### Screening crystals that contain nickel for a target band gap on the k-point mesh

Which of 15 crystals that contain nickel has a band gap on the k-point mesh of 4.69 eV within 0.20 eV? The band gap on the k-point mesh is calculated with PBE+U in VASP, one candidate at a time. Zero stands for any gap under 0.1 eV.

Previously calculated formation energies of the candidates are given in the table below.

| candidate | structure | formation energy (eV/atom) |
|---|---|---|
| NaMnNiF6 | C2/c | −2.66 |
| Li5Ni5Sn2O12 | C2 | −1.77 |
| CoNi9Cu2O16 | P-4m2 | −1.05 |
| Ca2NiB6O12 | R-3 | −2.83 |
| AlNi3B6O15 | R3 | −2.31 |
| Ba2La2Ni4O11 | Cmmm | −2.22 |
| EuCo2NiSn2 | P-62m | −0.17 |
| ErNi6AgO8 | R-3 | −1.23 |
| YFeNiO4 | P-1 | −2.37 |
| EuNi4Ge2 | P4_2/mnm | −0.36 |
| SmNiO3 | Pnma | −2.47 |
| K2MnNiO3 | P2_12_12_1 | −1.47 |
| Na2AlNiF7 | Imma | −3.19 |
| Li5Mn2Ni5O12 | C2 | −1.75 |
| Gd4Ni3C5 | C2/m | −0.28 |

Earlier results for crystals that contain nickel show that those with a higher formation energy mostly have a smaller band gap on the k-point mesh, which guides the choice. Li5Mn2Ni5O12 comes first and gives 0.00 eV. The value falls short of the target, so Na2AlNiF7, with a lower formation energy of −3.19 eV/atom, comes next and gives 5.67 eV. From the last two results, a straight line suggests a formation energy of about −2.94 eV/atom. Ca2NiB6O12, with −2.83 eV/atom, is nearest among the rest and gives 4.68 eV. This crystal matches the target of 4.69 eV within tolerance and is the one sought, found after three runs.